Using HSE06 in the unnamed code, the pressure was adjusted from run to run to bring the lattice parameter a of TiIr3 (Cu3Au type) to 3.8054 Å, within 0.0010 Å. The available settings are limited to 0, 2, 4, 6 and 8 GPa.

Run 1 is at 0 GPa and gives 3.8346 Å. The current value is too high, and pressure usually shortens the lattice parameters. The search therefore continued with 4 GPa, which produced 3.8197 Å. On a straight-line estimate the target falls at about 7.8 GPa, so the next run is at the nearest setting, 8 GPa. It gives 3.8057 Å. The value is accepted, being within the tolerance, and the search ends.